The target is a substitution energy of 1.8 eV, with a tolerance of 0.1 eV, among 12 iodine-doped crystals. Each candidate is calculated in turn with rVV10 in the unnamed code.

Listed below is the change in volume per atom of the candidates, as found in earlier calculations.

```
candidate   crystal structure                     defect  change in volume (%)
SnPbTeSe2                 R3m  I-doped, cell of 35 atoms                   0.9
W3MoSe8                 P-6m2  I-doped, cell of 48 atoms                   0.8
VWTe2Se2                P-6m2  I-doped, cell of 24 atoms                   0.0
TaSe2                P6_3/mmc  I-doped, cell of 24 atoms                   1.9
GaS                  P6_3/mmc  I-doped, cell of 32 atoms                   3.1
Ge2SeS                 Pmn2_1  I-doped, cell of 32 atoms                   2.1
GeS                      Pnma  I-doped, cell of 32 atoms                   2.6
MoS2                      R3m  I-doped, cell of 48 atoms                   2.3
ZrHfTe2Se2               P2/m  I-doped, cell of 24 atoms                   0.4
Hf2TeSeS2                P3m1  I-doped, cell of 24 atoms                  -0.2
Zr3Te2                 I4/mmm  I-doped, cell of 25 atoms                   0.4
SnSb2Te4                 R-3m  I-doped, cell of 28 atoms                   1.5
```

For iodine-doped crystals, earlier results suggest that the substitution energy is mostly higher where the change in volume per atom is larger. Candidates are chosen with this in mind.

First in line is I-doped Ge2SeS, with a substitution energy of 0.9 eV. Since the value is below the target, a candidate with a larger change in volume per atom is chosen: I-doped GaS, at 3.1 %. Its result is 1.8 eV. That makes it the crystal sought, and the search stops after two runs.